The task is to find, among 17 crystals of space group P2, a crystal whose formation energy is −3.00 eV/atom, to within 0.10 eV/atom. Each candidate is calculated in turn with PBEsol in VASP. For each candidate, the volume per atom is known from earlier calculations:

| candidate | volume per atom (Å³) |
|---|---|
| LuScNb2O8 | 11.87 |
| HfSiGeSnSe8 | 23.00 |
| HfGePbO6 | 21.87 |
| LuYTaNbO8 | 11.89 |
| SiGeSnO6 | 17.27 |
| HfSiGeO6 | 18.01 |
| ZrHfTiMoO8 | 12.97 |
| ZrHf2GeO8 | 13.06 |
| HfSiGeSnO8 | 10.00 |
| In8As5P3 | 27.15 |
| Nb2GaInO8 | 11.33 |
| LiInW2O8 | 11.60 |
| TiTaWSi6 | 13.80 |
| HfSiGeSnS8 | 19.51 |
| LuScTaNbO8 | 11.94 |
| ZrHfTiSiO8 | 11.88 |
| AlGaHgS4 | 22.17 |

For crystals of space group P2, a larger volume per atom has mostly gone together with a higher formation energy in earlier results. We use this to decide which candidate to try. We begin with LuYTaNbO8. Its formation energy comes out as −3.31 eV/atom. As the value falls short of the target, a crystal with a larger volume per atom is chosen next. This is ZrHf2GeO8, at 13.06 Å³, and the result is −3.09 eV/atom. This matches the target within the tolerance, so this crystal is the one we were looking for.